**Searching crystals of space group P4/mmm for a target band gap**

One at a time, 13 crystals of space group P4/mmm are calculated with HSE06@PBE in GPAW until one shows a band gap of 4.9 eV, within 0.2 eV. All structures had first been relaxed with PBEsol.

Listed below is the mean atomic mass of every candidate, which is known in advance.

```
candidate   mean atomic mass (u)
CaZr2SnO6                   43.7
Na2BrCl                     40.3
Cs2LiBiI6                  124.3
Mg2SO                       24.2
Rb2PdBr4                    85.3
Mg2ZrHfO6                   41.4
Al7GaN8                     23.2
RbKZn2F6                    36.9
Li2HCl                      12.6
Ca6TeCN2                    40.8
SrAg4Se2I2                 103.4
Rb2LiInCl6                  50.5
Sr2TaAlO6                   47.9
```

The choice is guided by earlier results for crystals of space group P4/mmm: in these, a higher mean atomic mass mostly comes with a smaller band gap.

1. For Sr2TaAlO6, the first candidate, the result is 3.0 eV.
2. Since the result is too low, the next candidate has a lower mean atomic mass. This is Li2HCl, at 12.6 u, and it gives 4.9 eV.

The crystal thus meets the target within the tolerance, and the search ended.